Search over biaxial strain in the (001) plane for a given volume per atom of CaLiMg2 (P4/mmm)

For CaLiMg2 (P4/mmm), the biaxial strain in the (001) plane is sought at which the volume per atom equals 26.603 Å³ within 0.040 Å³. The search uses MACE-MPA-0 as implemented in MACE. The set of permitted settings is limited to 0, +1.2, +2.4 and +3.6 %, and any run must use one of these.

Starting at 0 % yields 25.694 Å³. It is known that stretching a crystal usually gives it more volume. With the present value too low, the search therefore moves to +1.2 %, which returns 25.977 Å³. On a linear estimate from the two most recent runs, the target lies near +3.9 %. A run at +3.6 %, the nearest available setting, gives 26.587 Å³. This is within tolerance of the target, so the search ends here.